The shear modulus of crystals that contain copper and the search for a target value

Among 12 crystals that contain copper, a crystal with a shear modulus of 38.2 GPa is sought, with a tolerance of 2.0 GPa. Each candidate is calculated in turn, using HSE06 in the unnamed code. The candidates are listed below together with their volume per atom. Each value is taken from earlier calculations.

| candidate | volume per atom (Å³) |
|---|---|
| Al3CuP2S2 (P-4m2) | 19.6 |
| AlGaCu2O4 (R-3m) | 10.5 |
| CuAg (WC type) | 15.1 |
| SrZnCuGe2 (I-4m2) | 19.5 |
| ZrCuN2 (P3m1) | 12.0 |
| InNiCuPd (Pmmm) | 14.3 |
| Zr3Al3Cu2Pd (P-62m) | 16.9 |
| TiCu2 (P6/mmm) | 13.2 |
| InCuSn (half-Heusler) | 21.8 |
| Sc3CuO (Pm-3m) | 16.3 |
| La2CuAu (P4/mmm) | 26.1 |
| Sr4MnCuO6 (C2/m) | 15.0 |

Earlier results for crystals that contain copper point to a relation between volume per atom and shear modulus. A larger volume per atom mostly comes with a lower shear modulus. The search is guided by this relation.

1. SrZnCuGe2 is calculated first. The result is 49.7 GPa.
2. Since the result lies above the target, a crystal with a larger volume per atom is taken next: InCuSn, at 21.8 Å³, which gives 24.9 GPa.
3. A straight line through the last two results puts the target at a volume per atom of about 20.6 Å³. Of the crystals left, Al3CuP2S2 comes nearest (19.6 Å³) and gives 42.1 GPa.

The search closes here without a result. The rule that guided it, applied to the values obtained, calls for a volume per atom from 19.6 Å³ to 21.8 Å³. No untried candidate lies in that range. Of the crystals computed, Al3CuP2S2 came closest, with 42.1 GPa.